For HfO2 (Pca2_1), the strain along [010] under uniaxial stress that brings the volume per atom to 10.86 Å³ within 0.01 Å³ was sought through calculations with PBEsol in ABINIT. The settings available for the runs are limited to -2.4, -1.6, -0.8 and 0 %.

A first run was made at 0 % and gave 10.89 Å³.

The result up to this point was too high. This, together with the fact that stretching a crystal usually gives it more volume, led to −1.6 % being calculated next, and 10.82 Å³ was obtained.

A linear estimate from the last two runs places the target near −0.69 %. The run was made at −0.8 %, the closest setting available, and gave 10.86 Å³.

The target of 10.86 Å³ was thus met within the tolerance, and no further runs were made.